The task is to find, among 12 films that contain gallium, one with an ionisation energy of 5.7 eV to within 0.1 eV. I run PBE+D3(BJ) in CP2K 2026.2 for one candidate after another. Before these calculations, I relaxed the crystal structures with PBE. Earlier calculations provide the band gap for all candidates, as follows.

```
candidate           crystal structure                     film  band gap (eV)
GaAlSb2(11-20)                    R3m                    4.4 Å           1.17
Al4GaAs5(11-20)                   R3m                    6.1 Å           0.34
GaIn4Sb5(11-20)                   R3m                    9.3 Å           0.67
GaInSbAs(11-20)                   R3m                    6.6 Å           0.23
GaInN2(100)                    Pmn2_1                    6.8 Å           0.89
AlGaO3(11-20)                     R-3                    4.9 Å           1.94
GaN(110)                  zinc blende                    9.7 Å           1.43
Al2Ga2C3(11-20)                  R-3m                    8.4 Å           0.85
Ga4CdAs4Se(11-20)                 R3m                    8.2 Å           1.15
Ga3AlAs4(010)                      Cm                    6.1 Å           0.90
Al2Ga3As3P2(11-20)                R3m                    8.0 Å           1.15
Ga5Sb3As2(110)                      –  11 Å, As at the surface           0.36
```

I choose the next candidate using a trend seen earlier for films that contain gallium: where the band gap is larger, the ionisation energy is mostly higher as well.

I start with GaInSbAs(11-20), which gives 4.7 eV. That is too low, so I take a crystal with a larger band gap next: Ga3AlAs4(010), whose band gap is 0.90 eV. It gives 5.4 eV. A straight line through the last two results puts the target at a band gap of about 1.19 eV. Of the candidates left, GaAlSb2(11-20) comes nearest, with 1.17 eV, and it gives 5.0 eV. The rule of thumb fails for GaAlSb2(11-20): its result is further from the target. So the band gap does not settle it, and I keep searching. We are below the target. We therefore move to a larger band gap. The candidate AlGaO3(11-20) has 1.94 eV and gives 6.9 eV. Linear estimate from the last two runs: a band gap of about 1.45 eV. Of those left, GaN(110) (1.43 eV) is nearest and gives 5.7 eV. This is the crystal I was looking for, so the search ends here.